PBEsol calculations in Quantum ESPRESSO 7.5 are run one candidate at a time to find which of 8 point defects in crystals that contain tellurium has a maximum gap near the Fermi level of 2.41 eV, within 0.06 eV. Values of the change in volume per atom from earlier calculations are collected below for all candidates.

```
candidate   crystal structure                                                               defect  change in volume (%)
ZnCd2Te2Se               Imm2                                           Cu-doped, cell of 30 atoms                  -1.0
Zn2HgTe2Se              I-4m2                                           Al-doped, cell of 30 atoms                  -0.4
CsAuTe                   Pmma  Sb-doped, −2.4% biaxial strain in the (001) plane, cell of 24 atoms                   0.4
LiIn2AgTe4                I-4                                           Na-doped, cell of 32 atoms                   2.0
Li2ZrTeO6                  R3                                           Hg-doped, cell of 40 atoms                   4.2
Pb6Te5Se                 P2/m                                            S-doped, cell of 24 atoms                  -1.5
LaTeCl                 P4/nmm                                                               25% Ba                   3.5
K9Te3H2F                P-3m1                                           Cl-doped, cell of 30 atoms                   3.0
```

Earlier results for point defects in crystals that contain tellurium show that those with a larger change in volume per atom mostly have a larger maximum gap near the Fermi level, and this guides the choice.

The first candidate is S-doped Pb6Te5Se, with a maximum gap near the Fermi level of 0.38 eV. Since the result is too low, Hg-doped Li2ZrTeO6 is chosen for its larger change in volume per atom (4.2 %). It gives 2.39 eV. This matches the target of 2.41 eV within the tolerance, and after two runs the crystal sought has been found.